This search goes through 12 films with (11-20) faces to find one with a surface energy of 0.5 J/m², within 0.1 J/m². The surface energy is calculated with r2SCAN in VASP 6.6.1, one candidate at a time. The table below collects the mean nearest-neighbour distance for all candidates, known from earlier calculations.

```
candidate        crystal structure    film  mean nearest-neighbour distance (Å)
TaN(11-20)                 WC type   5.9 Å                                2.110
GePb3C2(11-20)                P3m1   3.9 Å                                2.135
Nb2C(11-20)              CdI2 type   4.7 Å                                2.095
ZrBeB(11-20)                 P-6m2   5.1 Å                                2.071
Cu2Ag(11-20)                 P-3m1   6.7 Å                                2.495
ZnCdO2(11-20)                 P3m1   8.4 Å                                1.987
InAlN2(11-20)                 P3m1   5.0 Å                                1.929
GaSiO3(11-20)                P-31m   9.4 Å                                1.759
Cd2SeS(11-20)                 R-3m   3.9 Å                                2.527
In2AsP(11-20)                 P3m1   8.4 Å                                2.549
SrGeTeO6(11-20)               P312  10.2 Å                                1.927
AlInSbP(11-20)                 R3m   6.5 Å                                2.466
```

Among films with (11-20) faces, those with a larger mean nearest-neighbour distance have mostly shown a lower surface energy in earlier results. That rule guides the choice here.

As a first try, ZrBeB(11-20) gives 3.0 J/m². The value lies above the target. A crystal with a larger mean nearest-neighbour distance is therefore next: In2AsP(11-20), whose mean nearest-neighbour distance is 2.549 Å. It gives 0.6 J/m². This crystal matches the target, which ends the search after two runs.